I look for the strain along [0001] under uniaxial stress that gives NbPt6Mo (P-6m2) a density of 17.78 g/cm³, within 0.01 g/cm³. Method: PET-OMat-S, run in UPET 0.3.1. The available settings are -2, -1, 0, +1 and +2 %, and nothing in between.

At +1 % the result is 17.85 g/cm³. Current result: too high. Because stretching a crystal usually lowers its density, the next setting is +2 %. It gives 17.78 g/cm³. This result is within the tolerance, so no further runs are needed.